Finding the strain along [110] under uniaxial stress that gives BP (zinc blende) a wanted maximum zone-centre phonon frequency without LO shift

For BP (zinc blende), we search for the strain along [110] under uniaxial stress that yields a maximum zone-centre phonon frequency without LO shift of 823.0 cm⁻¹, allowing a deviation of 2.0 cm⁻¹. Each trial is a calculation with PBE in Quantum ESPRESSO. For this question we are restricted to runs at -3, -2, -1 and 0 %.

The search opens with a run at -1 %, and the result is 811.6 cm⁻¹. The value so far lies below the target. Since one run cannot show the direction to go, we try -3 % next and obtain 833.4 cm⁻¹. Drawing a straight line through the two latest results, we expect the target near -2.0 %. We therefore run at -2 %, the closest setting available, and obtain 822.8 cm⁻¹. With this result inside the tolerance, the search stops, having taken three runs in total.

For reference, every run discussed so far is collected in the following table, in the order in which it was carried out.

```
strain (%)  max. phonon at Γ, no LO shift (cm⁻¹)
-1                                         811.6
-3                                         833.4
-2                                         822.8
```